**Finding a crystal with a set band gap among crystals that contain bismuth**

Using GLLB-SC in GPAW, I calculate the band gap of one candidate at a time, looking among 14 crystals that contain bismuth for a value of 0.838 eV within 0.100 eV. All calculations start from structures relaxed with r2SCAN+D3(BJ). The table shows the mean atomic mass, which is known for all candidates.

```
candidate	mean atomic mass (u)
BiSbTeSe2 (R3m)	123.26
BiSbTe3 (P3m1)	142.71
Hg3Bi2S2Cl8 (C2/m)	91.16
BiI (C2/m)	167.94
Bi3SbTe6 (Pm)	151.43
BiSbTe3 (C2/m)	142.71
Bi4S4I3Cl (Pm)	115.03
BiSCl (Pnma)	92.16
Bi3SbTe3Se3 (Cm)	136.84
BiSb3Se6 (Cm)	104.81
Bi2S2ICl (Pmn2_1)	107.40
BiSI (Pnma)	122.65
BiTeCl (P6_3mc)	124.01
Bi2S3 (C2/m)	102.83
```

Among crystals that contain bismuth, a higher mean atomic mass has mostly gone with a smaller band gap in earlier results. This guides which candidate I try next. Starting with Bi2S3, I obtain 1.671 eV. The result is above the target. Next is Bi4S4I3Cl, whose mean atomic mass is higher at 115.03 u. It gives 3.031 eV. Contrary to the rule of thumb, the result for Bi4S4I3Cl drifted away from the target. The mean atomic mass is not the only factor. Since the value is too high, the next candidate should have a higher mean atomic mass. Bi3SbTe6, with 151.43 u, gives 0.798 eV. It matches the target of 0.838 eV, and I stop after three runs.